Using PBE+D3(BJ) in VASP, I searched for the pressure at which AlBN2 (P-3m1) has a lattice parameter c of 12.37 Å, to within 0.05 Å. The available runs cover 1.5, 3, 4.5 and 6 GPa and nothing in between.

I start at 3 GPa and get 12.67 Å. At this point the value was too high, and it is known that pressure usually shortens the lattice parameters. Following that, I tried 4.5 GPa, which gave 12.35 Å.

This result meets the target within the tolerance, and two runs were enough. By interpolation between runs, the value would be exactly 12.37 Å at about 4.41 GPa.